### Crystals of two elements: looking for a chosen elastic constant C11

We look for a crystal with an elastic constant C11 of 117.89 GPa, give or take 8.00 GPa, among 12 crystals of two elements. The elastic constant C11 is computed for one candidate after another, with MACE-MPA-0 in MACE 0.3.16.

Earlier calculations give the volume per atom of each candidate, listed below.

| candidate | structure | volume per atom (Å³) |
|---|---|---|
| Mn2Al | I4/mmm | 11.670 |
| CoAg3 | P-6m2 | 16.395 |
| TiMo3 | R-3m | 15.870 |
| RhPb | P6/mmm | 21.548 |
| Hg2Sn | antifluorite | 29.646 |
| Al3Co | R-3m | 14.166 |
| FeCu | I4_1/amd | 11.935 |
| MgGa3 | Cu3Au type | 18.692 |
| Cd7Si | P4/mmm | 21.913 |
| Al9Ni | P-6m2 | 15.691 |
| NiCu4 | R-3m | 11.763 |
| Al3Ag | P4/mmm | 16.677 |

Past results for crystals of two elements point the way: a larger volume per atom has mostly come with a lower elastic constant C11, and the choice follows from that.

To start, we calculate Al3Co and get 140.96 GPa. The value lies above the target, and Al9Ni, whose volume per atom of 15.691 Å³ is larger, is tried next. The result is 121.09 GPa. This crystal meets the requirement, which finishes the search after two runs.